For MgZn4SeS4 (R3m), we look for the biaxial strain in the (0001) plane that gives a volume per atom of 21.594 Å³ within 0.050 Å³. The volume per atom is calculated with PBEsol, using SIESTA 5.4.2. For this question, the set of allowed settings is fixed: -1.2, 0, +1.2 and +2.4 %.

We start at +1.2 %. The result is 21.255 Å³.

At this point the result is too low. It is known that stretching a crystal usually gives it more volume. Applying this, the next setting is +2.4 %, and the run gives 21.571 Å³. This result is within the tolerance, and the search ends after two runs.